Let's find the pressure at which the minimum direct gap of SrHfSnPbO6 (Pmmm) hits 3.574 eV, within 0.020 eV. We use VASP with PBE for each run. Keep in mind that runs are possible only at 0, 3, 6, 9 and 12 GPa, and at no other setting.

The first run is at 0 GPa, and it gives 3.312 eV. Since the first run sat at one end of the range and its value was already too low, there is only one direction left to go. So we move to 3 GPa, which gives 3.416 eV. That step went the right way but not far enough, so we go on to 6 GPa. It gives 3.502 eV. A straight line through the two most recent points crosses the target at about 8.5 GPa. Running at the nearest setting, 9 GPa, gives 3.573 eV. Close enough, so no further runs are needed.

Here are all the runs described above, in the order they were made.

| pressure (GPa) | minimum direct gap (eV) |
|---|---|
| 0 | 3.312 |
| 3 | 3.416 |
| 6 | 3.502 |
| 9 | 3.573 |